## Screening of crystals that contain germanium for a set minimum direct gap

This search looks among 11 crystals that contain germanium for a minimum direct gap of 2.587 eV, within 0.100 eV, calculating one candidate at a time with PBE in FLEUR. PBEsol was used beforehand to relax the crystal structures. For every candidate, the mean atomic mass is known in advance:

```
candidate	structure	mean atomic mass (u)
GeSnO2	P2_1/m	55.8
CaLi2GeO4	I-42m	23.8
SiGe5	P3m1	65.2
TiGeO3	P4mm	33.7
Au2GeO2	C2/c	99.7
SiGe5	P-3m1	65.2
SiGe	Ama2	50.4
Si2Ge	P-3m1	42.9
Ge3TeSeS	P3m1	76.1
GeSnTeSe	R3m	99.5
Si3GeO8	Immm	23.7
```

Among crystals that contain germanium, a higher mean atomic mass has mostly gone with a smaller minimum direct gap in earlier results. The search uses this as a guide.

For the first candidate, Si3GeO8, the result is 3.871 eV. Too high. Next comes Si2Ge, whose mean atomic mass is higher at 42.9 u, and it gives 1.221 eV. The last two results, joined by a straight line, suggest a mean atomic mass near 33.0 u. Next is TiGeO3 (33.7 u), the closest remaining, with 2.617 eV. The search is complete, since this crystal's result is within the tolerance.